**Finding the biaxial strain in the (100) plane that gives Li4HN (I4_1/a) a chosen in-plane stress**

The question is which biaxial strain in the (100) plane brings the in-plane stress of Li4HN (I4_1/a) to 0.75 GPa, within 0.20 GPa. Calculations with PBEsol in the unnamed code answer it. Runs are possible only at -2, -1, +1 and +2 %.

At +2 %, the first result is 1.74 GPa. The value so far is too high. It is known that more stretching needs more tensile stress. This points to -1 %. The run there gave -0.35 GPa. Fitting a straight line to the last two points puts the target at about +0.6 %. The run at +1 %, the nearest option, gives 0.66 GPa. This is within the tolerance. The search ends.